Sought here is a crystal among 12 films that contain niobium with a density of states near the Fermi level of 0.65 states/eV per atom, within 0.04 states/eV per atom. Values come from PBE in Quantum ESPRESSO, one candidate at a time. From earlier calculations, each candidate has a known mean nearest-neighbour distance:

| candidate | crystal structure | film | mean nearest-neighbour distance (Å) |
|---|---|---|---|
| Ti3Nb3Se2O10(100) | – | 10 Å, Se at the surface | 2.04 |
| TiNbP2(100) | Imm2 | 9.9 Å | 2.46 |
| NbPdSi(001) | Pnma | 11.2 Å | 2.53 |
| Zr2TiNbN4(010) | C2/m | 7.9 Å | 2.10 |
| NbV(010) | Cmmm | 18.6 Å | 2.66 |
| NbMo2(0001) | CdI2 type | 14.0 Å | 2.67 |
| TaNbCN(11-20) | R3m | 4.7 Å | 2.14 |
| NbNi3(100) | I4/mmm | 5.5 Å | 2.51 |
| Ta2NbSi3Ge3(001) | C2 | 6.7 Å | 2.63 |
| NbMo(100) | Cmmm | 6.5 Å | 2.65 |
| NbPd3(100) | I4/mmm | 3.9 Å | 2.64 |
| NbVN2(11-20) | P3m1 | 9.3 Å | 1.90 |

Guiding the choice is a trend from earlier results for films that contain niobium: those with a larger mean nearest-neighbour distance mostly have a higher density of states near the Fermi level.

1. For NbMo(100), the first candidate, the density of states near the Fermi level is 1.92 states/eV per atom.
2. With the value too high, Ti3Nb3Se2O10(100) is tried next for its smaller mean nearest-neighbour distance of 2.04 Å. Result: 0.50 states/eV per atom.
3. From the last two results, a straight line points to a mean nearest-neighbour distance near 2.10 Å. Running Zr2TiNbN4(010), at 2.10 Å, gives 0.54 states/eV per atom.
4. Below target, so the search moves to a larger mean nearest-neighbour distance: TaNbCN(11-20) at 2.14 Å gives 0.63 states/eV per atom.

With a result matching 0.65 states/eV per atom, this crystal is the one looked for. It took four runs.